A search over the share of S replaced by Se for the volume per atom of BiSCl (Pnma)

The aim of this search is to find the share of S replaced by Se at which the volume per atom of BiSCl (Pnma) reaches 26.803 Å³, within 0.050 Å³. The question is answered with vdW-DF-C09 calculations in SIESTA. The calculations are possible at the settings 0, 25, 75 and 100 % and at no others.

Starting at 25 %, the calculation returns 25.534 Å³. With the value below the target and only one run available, it is not clear in which direction to proceed, so the setting is tried at 0 % as well. This gives 24.876 Å³. By a linear estimate from the two most recent runs, the target lies at about 73 %. The calculation at the nearest available setting, 75 %, gives 26.650 Å³. This moved towards the target without reaching it. Continuing in the same direction, a run at 100 % gives 26.911 Å³. Between the neighbouring settings 75 % and 100 %, the result passes through the target of 26.803 Å³, but neither setting itself lies within the tolerance. A straight line between their results suggests the target would be reached at about 90 %. The closest actual result is that of 100 %, namely 26.911 Å³.